# How the thickness of a film with (10-10) faces sets the electron affinity of AlN (wurtzite)

We look for the thickness of a film with (10-10) faces that brings the electron affinity of AlN (wurtzite) to 3.184 eV, with a tolerance of 0.008 eV. The calculations use PBEsol as implemented in VASP 6.6.1. All calculations start from structures that had already been relaxed with PBE. The calculations are limited to a fixed set of settings, namely 5.4, 8.1, 10.8 and 13.5 Å.

A first calculation at 5.4 Å yields 3.207 eV. With the first run already at an end of the range and its value too high, there was just one direction left to go. Moving that way to 10.8 Å gave 3.098 eV.

Since the results at 5.4 Å and 10.8 Å bracket the target, the next run is at 8.1 Å, in between. It yields 3.183 eV. With 3.183 eV at 8.1 Å, the target of 3.184 eV is reached, after three runs.

The following table brings together each of the runs described above, kept in their original order.

```
thickness (Å)  electron affinity (eV)
5.4                             3.207
10.8                            3.098
8.1                             3.183
```